**Screening crystals of space group R3 for a target minimum direct gap**

This search looked for a crystal among 10 crystals of space group R3 whose minimum direct gap was 1.73 eV to within 0.10 eV. Each candidate was calculated separately with RPBE in SIESTA. The crystal structures had been relaxed with PBE before these calculations. The table below gives the known mean atomic mass of each candidate.

| candidate | mean atomic mass (u) |
|---|---|
| Sc3GaO6 | 30.1 |
| Li7TaO6 | 23.3 |
| MgZnSiGeO6 | 28.6 |
| Li7BiO6 | 25.3 |
| Li7NbO6 | 17.0 |
| ScAl2GaO6 | 26.5 |
| Mg2GeSnO6 | 33.6 |
| AlIn3O6 | 46.7 |
| NaLiNb2O6 | 31.2 |
| Al2GaInO6 | 33.5 |

In earlier results for crystals of space group R3, a smaller minimum direct gap was mostly found where the mean atomic mass was higher. This trend guided the search.

1. For the first candidate, Al2GaInO6, the calculated minimum direct gap was 3.16 eV.
2. The result was above the target, so the next candidate had a higher mean atomic mass. This was AlIn3O6 (46.7 u), which gave 1.73 eV.

This crystal met the tolerance, and the search ended with it. In total, two runs were made.